For AlBSbP (P3m1), we look for the pressure that gives a minimum direct gap of 1.35 eV (within 0.02 eV). Calculations with PBEsol+D3(BJ) in SIESTA will tell us. The available settings are 0, 3, 6, 9 and 12 GPa. No values in between can be computed here.

Our starting point is 0 GPa. There the value is 1.26 eV.
The first run sat at the edge of the available settings. Its result was too low, so every remaining candidate lies on one side. We try 3 GPa and get 1.36 eV.
That is within the tolerance, so the search ends.